Among 10 crystals that contain indium, the search is for one with a density of states near the Fermi level of 0.159 states/eV per atom within 0.010 states/eV per atom, using PBE+D3(BJ) calculations in Quantum ESPRESSO 7.5, one candidate at a time. Each candidate's volume per atom, known from earlier calculations, appears in the following table.

| candidate | volume per atom (Å³) |
|---|---|
| InAuAsBr (P3m1) | 30.18 |
| InN (WC type) | 13.14 |
| InS (zinc blende) | 30.22 |
| In2TeSeS (R3m) | 25.60 |
| Ca2LiIn (Heusler) | 27.39 |
| In3Te4 (R-3m) | 30.06 |
| In2B2PN3 (P3m1) | 13.14 |
| GaInO2 (P4mm) | 15.26 |
| LiIn (CsCl type) | 18.29 |
| InPN2 (P3m1) | 13.92 |

In earlier results for crystals that contain indium, the density of states near the Fermi level is mostly higher where the volume per atom is larger. This is used to choose the next candidate.

Starting with InAuAsBr, the calculation gives 0.504 states/eV per atom. With the result too high, InN is chosen for its smaller volume per atom of 13.14 Å³. It yields 0.158 states/eV per atom. Thus the crystal being looked for is found after two runs.